This section identifies which of 10 crystals that contain aluminium has a band gap of 3.268 eV, within 0.080 eV. We calculated candidates one by one with PBEsol in the unnamed code.

Earlier calculations give the mean nearest-neighbour distance of every candidate. These values are listed below.

| candidate | mean nearest-neighbour distance (Å) |
|---|---|
| Al2Ni12BiSb (Fmm2) | 2.50 |
| ScAl (CsCl type) | 2.90 |
| Ca2AlAgS4 (I-42m) | 2.41 |
| GaAlP2 (Pmn2_1) | 2.36 |
| NbAl2Co8W (P3m1) | 2.41 |
| Ba2AlOsS6 (Fm-3m) | 2.55 |
| AlGaIn2AsP3 (P1) | 2.42 |
| Al4As2PN (R3m) | 2.23 |
| Al2GaInSe6 (Cm) | 2.45 |
| SrAlGaGe2O8 (P3) | 1.81 |

Among crystals that contain aluminium, a larger mean nearest-neighbour distance mostly goes with a smaller band gap, according to earlier results. This trend guided the search.

We began with Al4As2PN, which gives 0.000 eV. The result falls short of the target. SrAlGaGe2O8, with its smaller mean nearest-neighbour distance of 1.81 Å, gives 3.316 eV. The result is within the tolerance, so the search ends with this crystal after two runs.